Crystals with the Heusler structure that contain rhodium screened by longitudinal speed of sound

Among 10 crystals with the Heusler structure that contain rhodium, one with a longitudinal speed of sound of 6.8 km/s, within 0.1 km/s, was sought. Each candidate was calculated in turn with PET-OMat-S in UPET.

The table below gives the known mean atomic mass of each candidate.

| candidate | mean atomic mass (u) |
|---|---|
| LuMnRh2 | 109 |
| Al2CuRh | 55 |
| LiIn2Rh | 85 |
| CuRh2Sn | 97 |
| Fe2CoRh | 68 |
| Al2RhOs | 87 |
| MnFeRh2 | 79 |
| LiAl2Rh | 41 |
| Al2FeRh | 53 |
| TiMnRh2 | 77 |

In earlier results for crystals with the Heusler structure that contain rhodium, those with a higher mean atomic mass mostly had a lower longitudinal speed of sound, and this trend guided the search.

First, LuMnRh2 was calculated, giving 4.4 km/s. The value fell short of the target, so the search moved to a lower mean atomic mass, taking Al2FeRh (53 u). It gave 6.8 km/s. This crystal met the target of 6.8 km/s and was therefore the one sought.